Determination of the biaxial strain in the (001) plane at which GeSn (zinc blende) attains a target volume per atom

We searched for the biaxial strain in the (001) plane that brought the volume per atom of GeSn (zinc blende) to 29.33 Å³, within 0.08 Å³, using PET-OMAD-S calculations performed with UPET 0.3.1. The grid of settings comprised -3, -1.5, 0, +1.5 and +3 % only.

A first calculation was made at 0 % and gave 28.52 Å³.
The run so far had given a value that was too low. The next setting, +3 %, was taken on the side indicated because stretching a crystal usually gives it more volume. It yielded 29.28 Å³.
With this result inside the tolerance, the search ended.